Aim: find the pressure at which BaCaZr2O6 (P4/mmm) has a lattice parameter a of 4.111 Å, within 0.003 Å. The runs use PBE in GPAW 26.7.0. Only 0, 2, 4 and 8 GPa are on offer as run settings.

A first calculation at 0 GPa comes out at 4.176 Å. Current result too high. Physically, pressure usually shortens the lattice parameters. That points towards 2 GPa, which returns 4.158 Å. The last two runs, joined by a straight line, point to roughly 7.2 GPa. Running at 8 GPa, the nearest available, gives 4.111 Å. That is within the tolerance of the target, so the search stops here after three runs.

Summary of the runs, in chronological order:

```
pressure (GPa)  a (Å)
0               4.176
2               4.158
8               4.111
```